## Adjusting biaxial strain in the (001) plane to reach a target density in GeSnO4 (Pnc2)

For GeSnO4 (Pnc2), the biaxial strain in the (001) plane is sought at which the density equals 6.876 g/cm³ to within 0.020 g/cm³. The calculations employ PET-MAD-S 1.6+D3(BJ) and were run in UPET. It should be noted that results can be obtained only at -3, -1.5, 0, +1.5 and +3 %.

The initial run was made at +3 % and produced 6.555 g/cm³. The value obtained so far is too low. Since stretching a crystal usually lowers its density, the next run was made at 0 %, which gives 6.779 g/cm³.

A linear estimate from the last two results places the target at about -1.3 %. The run was made at -1.5 %, the closest setting available, and yielded 6.886 g/cm³. The tolerance is met, and the search is accordingly closed.